At which biaxial strain in the (10-10) plane does the Fermi velocity of LiPd (WC type) reach 7.16 ×10⁵ m/s? A deviation of 0.02 ×10⁵ m/s is allowed. The runs use PBE in GPAW 26.7.0. The settings at which a calculation may be performed are restricted to -1.5, 0, +1.5 and +3 %.

Start at +1.5 %. The result is 7.24 ×10⁵ m/s.

This is too high. One run does not show which way to go. So the second run is at +3 %. It gives 7.15 ×10⁵ m/s. This is within the tolerance. The search ends here.